## Search of films that contain silver for a target electron affinity

This memo records a search among 11 films that contain silver for an electron affinity of 3.872 eV within 0.060 eV, calculating one candidate at a time with r2SCAN in the unnamed code. The crystal structures were relaxed beforehand with a different method, PBEsol.

Candidate band gaps from earlier calculations are tabulated below.

| candidate | crystal structure | film | band gap (eV) |
|---|---|---|---|
| In2Ag3BiO6(010) | C2/m | 10.2 Å | 1.836 |
| AlAgS2(11-20) | P3m1 | 15.7 Å | 1.996 |
| Ag2O(111) | Pn-3m | 8.2 Å | 0.773 |
| LiTa2AgTe6(010) | C2/m | 7.3 Å | 0.172 |
| CsAg3S2(100) | C2/m | 14.6 Å | 0.804 |
| Ag2Te(010) | P2_1/c | 4.4 Å | 0.517 |
| In2CuAgS4(100) | I-4 | 8.4 Å | 1.006 |
| In2AgAuO4(11-20) | P-6m2 | 4.9 Å | 0.271 |
| InAgSe2(100) | P4/nmm | 7.9 Å | 0.183 |
| Na2Ag3Cl5(010) | C2/m | 7.9 Å | 2.550 |
| AlGaAg2As2I2(100) | C2 | 15.3 Å | 0.815 |

The choice of candidate follows a trend seen in earlier results for films that contain silver. There, a larger band gap mostly comes with a smaller electron affinity. CsAg3S2(100) is calculated first. Its electron affinity is 3.241 eV. To raise the value, a crystal with a smaller band gap is taken: LiTa2AgTe6(010), at 0.172 eV. Its result is 4.869 eV. Joining the last two results by a straight line gives a band gap of roughly 0.559 eV for the target. The closest candidate left is Ag2Te(010), with 0.517 eV. It gives 3.841 eV. This is the crystal sought, and the search ends.